The band gap of CaCN2 (R-3m) as we varied the strain along [11-20] under uniaxial stress

What we set out to find was the strain along [11-20] under uniaxial stress that brought the band gap of CaCN2 (R-3m) to 3.471 eV within 0.007 eV, using PBE calculations in VASP. Only the settings -2.4, -1.2, 0, +1.2 and +2.4 % are admissible for the calculations.

Our first try was at 0 %, which came out at 3.579 eV. Since the result was too high and one run said nothing about the direction, the next run went at +2.4 %. It came out at 3.471 eV. This result was close enough to the target of 3.471 eV, and the search ended after two runs.